**The minimum direct gap of crystals that contain germanium: a screening for a specified value**

This search aims to identify, among 11 crystals that contain germanium, one whose minimum direct gap equals 1.434 eV within 0.200 eV. The minimum direct gap of each candidate is computed individually with HSEsol in VASP 6.6.1. Structural relaxation had been performed separately, with PBEsol, before the values reported here were computed.

For all candidates, the mean atomic mass is available beforehand, as listed below.

| candidate | mean atomic mass (u) |
|---|---|
| Li4Hf2SiGeO10 (P-4m2) | 35.86 |
| Si3Ge3N8 (P-6) | 29.59 |
| TiPtGe (half-Heusler) | 105.19 |
| CsGeBr3 (R3m) | 89.05 |
| Si3Ge (P-4m2) | 39.22 |
| SiGe (P2_1) | 50.36 |
| TiGe (zinc blende) | 60.25 |
| TiGeO4 (Pmn2_1) | 30.75 |
| HfGeO4 (P-42_1m) | 52.52 |
| GeAs2Te2S2 (Cm) | 77.40 |
| Si5Ge3 (P-43m) | 44.79 |

Among crystals that contain germanium, earlier results indicate that a higher mean atomic mass mostly goes with a smaller minimum direct gap. The search uses this as a guide. The first candidate is TiGe, with a calculated minimum direct gap of 0.636 eV. This is below the target, so a crystal with a lower mean atomic mass is taken next. The choice is SiGe, whose mean atomic mass is 50.36 u, and it gives 1.356 eV. This lies within the tolerance, and the crystal is accordingly the one being looked for.